### A screen of crystals that contain niobium by density of states near the Fermi level

The question is which of 9 crystals that contain niobium has a density of states near the Fermi level of 0.58 states/eV per atom, within 0.01 states/eV per atom. To answer it, the density of states near the Fermi level is calculated with PBE in GPAW 26.7.0, one candidate after the other.

Below, the volume per atom of each candidate is given as found in earlier calculations.

```
candidate	structure	volume per atom (Å³)
NbSi2C3	Imm2	11.725
Ta2NbV2C5	Cm	10.485
Nb2Se3	P2_1/m	20.471
Nb3AlPtMo3	R3	16.415
NbCrC	P3m1	12.003
NbMnP2	P-3m1	14.477
Sr2TiNbO6	P4/mmm	12.832
NbVS4	Cmmm	19.224
NbWMoC3	Amm2	10.795
```

Among crystals that contain niobium, a larger volume per atom mostly goes with a higher density of states near the Fermi level, according to earlier results. The search uses this to choose the next candidate.

First in line is Ta2NbV2C5, with a calculated value of 0.37 states/eV per atom.

The result lies below the target. The next candidate therefore has a larger volume per atom: Sr2TiNbO6, at 12.832 Å³, which gives 0.20 states/eV per atom.

For Sr2TiNbO6, the result moved away from the target. This shows that the volume per atom is not the whole story. The search goes on from here. To bring the value up, the search moves to a larger volume per atom. With 16.415 Å³, Nb3AlPtMo3 is chosen, and it gives 1.23 states/eV per atom.

A linear estimate based on the last two results points to a volume per atom of about 14.154 Å³, and NbMnP2, the nearest remaining candidate at 14.477 Å³, yields 0.58 states/eV per atom.

The result is close enough to 0.58 states/eV per atom, so this crystal is the one the search was looking for.